The biaxial strain in the (0001) plane is sought at which SiGe (P-3m1) has a volume per atom of 22.929 Å³, to within 0.090 Å³. The volume per atom is calculated with PET-OMat-S using UPET. Runs can be performed at -2.4, -1.2, 0, +1.2 and +2.4 %, and at no other setting.

Run 1 is made at -2.4 % and gives 21.122 Å³. It is known that stretching a crystal usually gives it more volume. As the value was too low, the search moved to 0 %, and the result was 21.998 Å³. From a straight line through the two latest runs, the target lies at about +2.6 %. The nearest setting available is +2.4 %. It gives 22.906 Å³. The result agrees with the target of 22.929 Å³ within the tolerance, so no further runs were made.